The aim is to find which of 12 crystals of three elements has a formation energy of -2.16 eV/atom, to within 0.09 eV/atom. The formation energy is calculated with LDA in VASP, one candidate at a time. The following table lists the volume per atom of the candidates, drawn from calculations carried out earlier.

| candidate | volume per atom (Å³) |
|---|---|
| La2Si3O9 (P6_3/m) | 13.8 |
| Pt8Si5Ge3 (Pm) | 15.2 |
| Ta3Nb3W2 (Pmmm) | 16.7 |
| AlIn6Sb7 (I-4m2) | 33.0 |
| TiNiGe (Pnma) | 13.1 |
| Mg2Zn3O5 (Cm) | 11.5 |
| CaSiN2 (I-42d) | 11.6 |
| Ge2SeS3 (R-3m) | 19.4 |
| ZrTaSi2 (Pmmm) | 16.2 |
| Mg4As2Se (P4/mmm) | 22.0 |
| Ba4Se3S5 (P1) | 28.7 |
| HfZn2Al (P4/mmm) | 15.4 |

Previous work on crystals of three elements shows that a larger volume per atom usually goes with a higher formation energy. Within crystals of three elements, this serves as a guide when choosing which candidate to calculate.

For TiNiGe, the first candidate, the formation energy comes out at -0.77 eV/atom. This is too high, so the next candidate has a smaller volume per atom: Mg2Zn3O5, with 11.5 Å³. It gives -2.22 eV/atom. The search therefore ends here, after two runs, with this crystal as the answer.